## Which biaxial strain in the (001) plane gives GaFe2O4 (Imma) the in-plane stress I want

I wanted the biaxial strain in the (001) plane at which GaFe2O4 (Imma) has an in-plane stress of -1.4 GPa, to within 0.3 GPa. To find it, I ran MACE-MPA-0 in MACE 0.3.16. I have -2.4, -1.2, +1.2 and +2.4 % to choose from when setting up runs, and nothing in between.

Starting at +2.4 %, I get 2.9 GPa. The result so far is too high. Since more stretching needs more tensile stress, I moved to +1.2 %, which gives 1.5 GPa. The linear estimate from the last two points is about -1.3 %. I ran the closest available setting, -1.2 %, and got -1.6 GPa. The target of -1.4 GPa is met within the tolerance, and the search stops.